This section looks for one among 13 crystals of three elements with a linear thermal expansion coefficient at 300 K of 10 ×10⁻⁶/K, within 1 ×10⁻⁶/K. Candidates are calculated one at a time with PBEsol in Quantum ESPRESSO.

The table below lists the bulk modulus of each candidate. These values come from earlier calculations.

| candidate | structure | bulk modulus (GPa) |
|---|---|---|
| Rb3KBr4 | Pm-3m | 14.4 |
| LiScAl6 | Fm-3m | 79.6 |
| TiVC2 | P-6m2 | 232.5 |
| Pt4TeS3 | I-42m | 127.9 |
| YScS2 | P4/mmm | 105.3 |
| Cu2IBr | P-4m2 | 51.0 |
| LiAlCu2 | Heusler | 102.2 |
| Al2HgS4 | I-4 | 40.7 |
| Rb4IBr3 | Pm-3m | 12.9 |
| RbLiS | P4/nmm | 27.1 |
| LaScP2 | P4/mmm | 82.6 |
| ZnCd3Te4 | P-43m | 44.2 |
| YAu2Sn | Heusler | 105.1 |

Earlier results for crystals of three elements show that those with a higher bulk modulus mostly have a smaller linear thermal expansion coefficient at 300 K. This guides the choice.

The first calculation is for RbLiS. Its linear thermal expansion coefficient at 300 K is 28 ×10⁻⁶/K.

Since this is too high, Pt4TeS3 is chosen next. Its bulk modulus, 127.9 GPa, is higher. It gives 2 ×10⁻⁶/K.

By a linear estimate, the target needs a bulk modulus of about 96.9 GPa. Among the remaining crystals, LiAlCu2 is closest (102.2 GPa). It gives 17 ×10⁻⁶/K.

On a straight line through the last two points, the target lies at a bulk modulus of about 114.2 GPa. YScS2, with 105.3 GPa, is nearest among those left. Its result is 13 ×10⁻⁶/K.

The wanted bulk modulus lies between 105.3 GPa and 127.9 GPa, judging by the results and the rule that guided the search. No untried candidate falls in this range. The search therefore ends here, after four runs. The closest value was 13 ×10⁻⁶/K, for YScS2.